**Finding a crystal with a chosen maximum zone-centre phonon frequency without LO shift among crystals of three elements**

Here we have 15 crystals of three elements, and we look for one with a maximum zone-centre phonon frequency without LO shift of 558.6 cm⁻¹, within 30.0 cm⁻¹. The maximum zone-centre phonon frequency without LO shift is calculated for one candidate at a time with PET-MAD-S 1.6 in UPET. Before we start, it helps to look at the mean nearest-neighbour distance of each candidate. These values come from earlier calculations:

```
candidate  structure  mean nearest-neighbour distance (Å)
LaPt2Sn       P4/mmm                                3.040
LaAu2Si2      I4/mmm                                2.635
Zr2W3N5        P-6m2                                2.191
InAu3Ge4       P-3m1                                2.693
BaSn2Sb2       P-3m1                                3.059
LiMgF3          Cmcm                                1.968
WGeO4           Cmmm                                1.905
Na2SnAs2        Ibam                                2.744
ZrRu3N4         C2/m                                2.136
Na2NCl         P-6m2                                2.341
Ag2AuSn        P-3m1                                2.902
Sc5InN6         Cmmm                                2.232
CaInAs      P6_3/mmc                                3.048
ZnCd2N2       I4/mmm                                2.059
Zr3Nb2C5      I4/mmm                                2.266
```

To choose well, we use what earlier results show for crystals of three elements, namely that a larger mean nearest-neighbour distance mostly comes with a lower maximum zone-centre phonon frequency without LO shift. The first candidate is InAu3Ge4, which gives 174.6 cm⁻¹. We are below the target, which points to a smaller mean nearest-neighbour distance. The next candidate is Sc5InN6, with a mean nearest-neighbour distance of 2.232 Å, and it gives 579.1 cm⁻¹. This crystal meets the target of 558.6 cm⁻¹, so no more candidates need to be checked. In total the search took two runs.